Here the candidates are 9 crystals that contain lithium, and the target is a minimum direct gap of 1.29 eV within 0.30 eV. We compute it with PBE in FLEUR for one crystal at a time. We did not relax the structures again, since they had already been relaxed with LDA.

The mean atomic mass is already known for every candidate and is listed below.

```
candidate,mean atomic mass (u)
SrLi2GeS4 (I-42m),37.8
Li2MoSnO6 (R-3),32.5
LiF (zinc blende),13.0
LiF (rock salt),13.0
LiNbO3 (R3c),29.6
NaLi2As (Heusler),27.9
Cs2LiBiCl6 (P4/mmm),69.4
LiNbO3 (R-3c),29.6
LiF (wurtzite),13.0
```

For crystals that contain lithium, earlier results suggest a simple rule: a higher mean atomic mass usually means a smaller minimum direct gap. We let this rule steer the search.

The first calculation, for LiNbO3 (R-3c), gives 2.76 eV.

The value exceeds the target. Next is Li2MoSnO6, with a higher mean atomic mass, namely 32.5 u. The calculation gives 2.80 eV.

Against the expected trend, Li2MoSnO6 takes us further from the target. The mean atomic mass alone does not decide the outcome, and we go on. Since we're above the target, we try SrLi2GeS4, with its higher mean atomic mass of 37.8 u. It gives 2.08 eV.

The value exceeds the target, so Cs2LiBiCl6, with a higher mean atomic mass of 69.4 u, comes next and gives 1.37 eV.

The search ends here, since this is the crystal we wanted.